Our task is to find the pressure at which V2AlC (P6_3/mmc) has a basal-plane phonon-limited resistivity at 300 K of 11.7 μΩ cm, within 0.1 μΩ cm. Calculations with PBEsol, run in the unnamed plane-wave code, will answer it. We can carry out runs at 0, 3, 6, 9 and 12 GPa and at no other settings.

The first run, at 0 GPa, gives 12.6 μΩ cm.
Starting at an end of the range gave a value that was too high. That leaves a single direction to search in, and the next choice is 6 GPa. It yields 11.3 μΩ cm.
The last two points, joined by a straight line, reach the target at about 4.2 GPa. At 3 GPa, the nearest setting, the result is 11.9 μΩ cm.
Here the search cannot succeed. The target of 11.7 μΩ cm falls between the results for the adjacent settings 3 GPa and 6 GPa, and neither is within the tolerance. The nearer result belongs to 3 GPa and is 11.9 μΩ cm. A straight-line estimate puts the target at about 4.0 GPa.